Task: find the pressure at which the mean nearest-neighbour distance of PbSb2O6 (P-31m) reaches 2.0907 Å, within 0.0010 Å. Calculations with WC in SIESTA answer this. At 0, 2.5, 5 and 7.5 GPa a run is possible, and at no other setting.

A first calculation at 0 GPa returns 2.1009 Å. The value so far is too high. Since pressure usually brings the atoms closer together, the next setting is 5 GPa. It gives 2.0821 Å. Drawing a straight line through the last two results puts the target at about 2.7 GPa. The run at 2.5 GPa, the nearest setting, gives 2.0909 Å. That is within the tolerance of the target, so the search ends.